# Which strain along [010] under uniaxial stress gives ZrCl4 (P2/c) the volume per atom we want

The question is at which strain along [010] under uniaxial stress the volume per atom of ZrCl4 (P2/c) reaches 26.9 Å³, within 0.1 Å³. I answer it with PBE+D3(BJ) calculations in VASP 6.6.1. Keep in mind that the setup allows -4.5, -3, -1.5 and 0 % and nothing else.

My first run is at 0 %. It gives 27.6 Å³.

The value so far is too high. Since stretching a crystal usually gives it more volume, I move to −3 %, which gives 27.1 Å³.

Drawing a straight line through the last two results, I expect the target near −4.2 %. I run the nearest available setting, −4.5 %, and get 26.9 Å³.

That is within the tolerance, and the search stops here.